From a set of 9 crystals that contain gallium, a crystal with a minimum direct gap of 2.22 eV is sought, with a tolerance of 0.05 eV. The minimum direct gap is computed for one candidate at a time using LDA in Quantum ESPRESSO. The atomic positions and cell parameters were fixed at the result of a preceding relaxation with PBE.

The known values of mean atomic mass for the candidates are given below.

| candidate | mean atomic mass (u) |
|---|---|
| AlGa2N3 (P-3m1) | 34.74 |
| Ga4As3P (P3m1) | 66.83 |
| AlGa2P3 (I-4m2) | 43.23 |
| GaP (zinc blende) | 50.35 |
| ScGaN2 (P3m1) | 35.67 |
| Ga2SiGeO7 (Cm) | 32.01 |
| GaCuO2 (P6_3/mmc) | 41.32 |
| AlGa5N6 (Cm) | 38.30 |
| Al2GaAs3 (Imm2) | 58.08 |

For crystals that contain gallium, previous results indicate that the minimum direct gap is mostly smaller where the mean atomic mass is higher. The next candidate is chosen on this basis.

For Ga2SiGeO7, the first crystal considered, the calculation gives 2.43 eV.

This is too high, so a crystal with a higher mean atomic mass is chosen next: ScGaN2, with a mean atomic mass of 35.67 u. It gives 2.16 eV.

A linear estimate from the two most recent results puts the target near a mean atomic mass of 34.86 u. The nearest remaining candidate is AlGa2N3 (34.74 u), which yields 2.23 eV.

The target of 2.22 eV is met by AlGa2N3, which gives 2.23 eV. In total, three runs were required.